The task is to find the biaxial strain in the (0001) plane at which Ga2In2SeS3 (P3m1) has a volume per atom of 24.703 Å³. A result within 0.030 Å³ counts. We use PET-MAD-S 1.6+D3(BJ) in UPET 0.3.1. Keep in mind that we cannot pick any setting we like. Runs exist for 0, +0.5, +1 and +1.5 % and nothing else.

Run one, at 0 %, gives 24.539 Å³. So far the value is too low. Since stretching a crystal usually gives it more volume, the search moves to +1 %. That run gives 24.894 Å³. Draw a straight line through the last two runs. It reaches the target at about +0.46 %. The nearest available setting is +0.5 %. It gives 24.716 Å³. The result lies within the tolerance. The search is over after three runs.